The task is to find the biaxial strain in the (010) plane at which SiGePb2O8 (Cmm2) has a volume per atom of 11.42 Å³, within 0.01 Å³. The runs use PBEsol in the unnamed plane-wave code. Only the following settings are available: 0, +0.5, +1 and +1.5 %.

The first run, at 0 %, gives 11.15 Å³. The value so far is too low. Since stretching a crystal usually gives it more volume, the next setting is +1 %, which gives 11.33 Å³. The straight line through the last two points meets the target near +1.50 %. Next, then, is +1.5 %, with 11.42 Å³. This is within the tolerance, so the search ends here.